Task: among 13 crystals of three elements, find one with an elastic constant C13 of 33.09 GPa (tolerance 6.00 GPa). Method: PET-OMat-S, in UPET, one candidate per run. Earlier calculations give the following values of volume per atom for the candidates.

```
candidate,structure,volume per atom (Å³)
ZnGeTe2,P4/mmm,25.514
Hf2SiC,R-3m,15.655
ZnSnN2,P3m1,14.050
GaAlP2,P3m1,20.894
Ni2CuPt,P3m1,12.564
Mg4As2Te,P-6m2,30.443
Al2PtIr,P4/mmm,14.261
V3Mn3Sn2,P-6m2,14.534
InAg2Au,P3m1,19.617
NiIrRu2,P3m1,13.366
La2AsN,P3m1,29.456
ZnCoO2,P3m1,12.361
HfNbO4,P-4m2,11.123
```

In earlier results for crystals of three elements, the elastic constant C13 is mostly lower where the volume per atom is larger. This is used to select among the candidates.

1. The first candidate is HfNbO4. Its elastic constant C13: 51.71 GPa.
2. The result exceeds the target. Next: ZnSnN2, whose volume per atom is larger (14.050 Å³). Result: 64.98 GPa.
3. Against the rule of thumb, ZnSnN2 moved the result away from the target. Volume per atom alone does not decide, and the search goes on. Since the last result is too high, the next candidate has a larger volume per atom: InAg2Au, at 19.617 Å³, giving 73.18 GPa.
4. Result for InAg2Au: further from the target, against expectation from volume per atom. The search continues nonetheless. Since the last result is too high, the next candidate has a larger volume per atom: ZnGeTe2, at 25.514 Å³, giving 25.06 GPa.
5. Since the last result is too low, the next candidate has a smaller volume per atom: GaAlP2, at 20.894 Å³, giving 34.48 GPa.

The target is 33.09 GPa, and this crystal meets it. Total: five runs.